**Finding the biaxial strain in its plane that gave Pt3Te2 (single layer) a set mean nearest-neighbour distance**

Calculations with PBE in GPAW 26.7.0 were used to find the biaxial strain in its plane that brought the mean nearest-neighbour distance of Pt3Te2 (single layer) to 2.6606 Å, within 0.0009 Å. Only the settings -2, -1, 0, +1 and +2 % were available for runs.

First run at 0 %: 2.6555 Å.

Since the value was too low and one run gave no direction, the next run was placed at +1 %. Result: 2.6524 Å.

The last two results, joined by a straight line, put the target near −1.6 %. The next run was at −2 %, the closest available, and gave 2.6676 Å.

From a straight line through the last two points, the target lay at about −0.6 %. At −1 %, the nearest available setting, the result was 2.6600 Å.

The result lay within the tolerance, so the search stopped there.

The table below records every run, in the order in which it was carried out.

```
strain (%)  mean nearest-neighbour distance (Å)
0                                        2.6555
1                                        2.6524
−2                                       2.6676
−1                                       2.6600
```